### Finding the biaxial strain in the (0001) plane that gives TaNbN2 (P-6) the wanted density

The task is to find the biaxial strain in the (0001) plane at which the density of TaNbN2 (P-6) reaches 10.980 g/cm³, within 0.010 g/cm³. We answer this with PBE calculations in SIESTA. Runs can only be done at the following settings: -1.5, -1, -0.5 and 0 %.

Our starting point is 0 %, with a result of 10.815 g/cm³.

A value that is too low has to be corrected, and because stretching a crystal usually lowers its density, the correction means going to -1 %. That run gives 10.978 g/cm³. The result lies within the tolerance, which completes the search.